## Locating the biaxial strain in the (0001) plane at which Ti4CdSnC2 (P-6m2) attains a given mean nearest-neighbour distance

The aim was to find the biaxial strain in the (0001) plane for which Ti4CdSnC2 (P-6m2) has a mean nearest-neighbour distance of 2.3130 Å, to a tolerance of 0.0020 Å. Calculations were carried out with LDA in GPAW. Runs are available at -1.2, 0, +1.2 and +2.4 % and at no other settings.

The first calculation, at 0 %, gave 2.3023 Å. The value obtained so far was too low. Since stretching a crystal usually moves its atoms apart, the next run used +2.4 %, which gave 2.3236 Å. The last two results, joined by a straight line, point to about +1.2 %. A calculation at the nearest available setting, +1.2 %, gave 2.3128 Å. The result is within the tolerance, and no further runs were needed. In total the search took three runs.